# Finding the biaxial strain in the (001) plane at which SiGe (P2_1/m) reaches a target density

For SiGe (P2_1/m), the biaxial strain in the (001) plane is sought at which the density comes to 3.898 g/cm³, with a tolerance of 0.010 g/cm³. Each run is a PBE calculation in GPAW. Calculations are available only at -2, -1, 0, +1 and +2 %.

The search starts at +1 %, where the result is 3.728 g/cm³. So far the value is too low. It is known that stretching a crystal usually lowers its density. The next run accordingly used 0 % and obtained 3.787 g/cm³.

A straight line through the last two runs reaches the target at about -1.9 %. The nearest available setting is -2 %, which gives 3.904 g/cm³. The value falls within the tolerance, which ends the search after three runs.